Selection of crystals that contain hafnium with a given volume per atom

This section looks for a volume per atom of 10.4 Å³, to within 0.5 Å³, among 15 crystals that contain hafnium. The volume per atom of each candidate is computed separately with PBEsol in GPAW. The known mean atomic mass of the candidates is as follows.

```json
[
  {"candidate": "Hf4TeSe2S5 (Cm)", "mean atomic mass (u)": 96.7},
  {"candidate": "HfTaNb2Si8 (Imm2)", "mean atomic mass (u)": 64.2},
  {"candidate": "HfSi (rock salt)", "mean atomic mass (u)": 103.3},
  {"candidate": "HfSnO4 (Pnc2)", "mean atomic mass (u)": 60.2},
  {"candidate": "SrHfO3 (Cmcm)", "mean atomic mass (u)": 62.8},
  {"candidate": "HfTiGe2O8 (I-42m)", "mean atomic mass (u)": 41.6},
  {"candidate": "HfTaVC3 (Imm2)", "mean atomic mass (u)": 74.4},
  {"candidate": "Hf2NiPtSi4 (Pm)", "mean atomic mass (u)": 90.4},
  {"candidate": "HfP2S6 (Fdd2)", "mean atomic mass (u)": 48.1},
  {"candidate": "ZrHfNbSe6 (P3m1)", "mean atomic mass (u)": 92.9},
  {"candidate": "Ca2ZrHfO6 (Fm-3m)", "mean atomic mass (u)": 44.6},
  {"candidate": "Hf5TaC4 (P-3m1)", "mean atomic mass (u)": 112.1},
  {"candidate": "SrHf7 (Pmm2)", "mean atomic mass (u)": 167.1},
  {"candidate": "Hf2TlC (P6_3/mmc)", "mean atomic mass (u)": 143.3},
  {"candidate": "ZrHfSiGe (Pmn2_1)", "mean atomic mass (u)": 92.6}
]
```

For crystals that contain hafnium, earlier results indicate that the volume per atom is mostly larger where the mean atomic mass is higher. The choice of candidates follows this.

1. The first candidate is SrHfO3, with a volume per atom of 13.6 Å³.
2. Above the target, the search moves to a lower mean atomic mass and takes HfTiGe2O8 (41.6 u). This gives 10.1 Å³.

With a result inside the tolerance, this is the crystal sought, found after two runs.